We want the share of Sb replaced by Bi at which GaSb (zinc blende) has a lattice parameter a of 6.161 Å, give or take 0.010 Å. The runs below use PBEsol in VASP 6.6.1. You can't pick an arbitrary value here. Runs are possible only at 0, 25, 50, 75 and 100 %.

The first run, at 100 %, gives 6.330 Å. Too high on the first try, and that try was already at one end of the range. So the remaining candidates all lie on one side, and the next run uses 50 %, giving 6.220 Å. Drawing a straight line through the last two points puts the target near 23 %. The closest setting I can use is 25 %, and it gives 6.166 Å. The result is within the tolerance around the target, which ends the search after three runs.